The aim is to find which of 12 crystals that contain nitrogen has a shear modulus of 49.77 GPa, to within 5.00 GPa. The shear modulus is calculated for one candidate at a time with PET-MAD-S 1.6 in UPET.

Each candidate's volume per atom is already known from earlier work and is given in the table below.

```
candidate,structure,volume per atom (Å³)
ZrHfNb2N4,P-6m2,11.187
Y2AlN3,P-3m1,12.515
Ta2W2MoN5,P3m1,10.387
ZrHfTi3N5,Imm2,10.570
ZrHfN2,P-6m2,11.773
Zr3HfN4,P4/mmm,12.033
HfMo2N3,Cm,10.723
In8AsN7,Cm,16.820
V2WCN2,P3m1,9.261
CuAsN2,P1,11.663
HfNbCN,P-6m2,13.483
ScAl4InN6,P3m1,11.887
```

For crystals that contain nitrogen, previous results suggest that the shear modulus is mostly lower when the volume per atom is larger, and the candidates are chosen with this in mind. The first calculation, for ZrHfNb2N4, gives a shear modulus of 178.23 GPa. This is too high, so a crystal with a larger volume per atom is tried next: In8AsN7, whose volume per atom is 16.820 Å³. It gives 45.92 GPa. That matches the target of 49.77 GPa, and the search stops after two runs.